**Finding a crystal with a chosen maximum atomic spin moment among crystals of space group Pm that contain nitrogen**

This section searches 9 crystals of space group Pm that contain nitrogen for a maximum atomic spin moment of 2.120 μB, with a tolerance of 0.050 μB. The maximum atomic spin moment is calculated for each candidate in turn, with PBEsol in the unnamed plane-wave code. The candidates and their volume per atom, as found in earlier calculations, are as follows.

\begin{tabular}{lr}
\hline
candidate & volume per atom (Å³) \\
\hline
VGeN2F2 & 11.58 \\
Hf3Nb2Cr3N8 & 10.12 \\
Nb2Cr3Mo3N8 & 9.53 \\
VSiN2F2 & 13.08 \\
Zr2TaVC2N2 & 11.18 \\
Zr3Nb2Cr3N8 & 10.22 \\
Ti3Nb2Cr3N8 & 9.28 \\
HfVN2F2 & 12.17 \\
VSnN2F2 & 12.31 \\
\hline
\end{tabular}

The choice is guided by a trend seen in earlier results for crystals of space group Pm that contain nitrogen: those with a larger volume per atom mostly show a smaller maximum atomic spin moment.

The calculation for Zr3Nb2Cr3N8, the first candidate, gives 1.981 μB.

Too low, so Hf3Nb2Cr3N8 is tried next, with a smaller volume per atom of 10.12 Å³. Its result is 2.005 μB.

The result is below the target. The next candidate, Nb2Cr3Mo3N8, has a smaller volume per atom of 9.53 Å³ and gives 2.145 μB.

This is the crystal the search was looking for, found after three runs.